## Tuning the strain normal to the plane of MoSe2 (P6_3/mmc) by biaxial strain in the (0001) plane

Runs with PBE+D3(BJ) in VASP search for the biaxial strain in the (0001) plane that brings the strain normal to the plane of MoSe2 (P6_3/mmc) to 0.48 %, within 0.08 %. At -2, -1, +1 and +2 % a run is possible, and at no other setting.

A first calculation at +1 % returns -0.40 %. Because a crystal that is stretched in a plane usually gets thinner across it, a value that is too low calls for a move toward -2 %. There the result is 0.86 %.

A straight line through the last two runs reaches the target near -1.1 %. The nearest available setting is -1 %, which gives 0.43 %. Here the search ends, since the result is within the tolerance.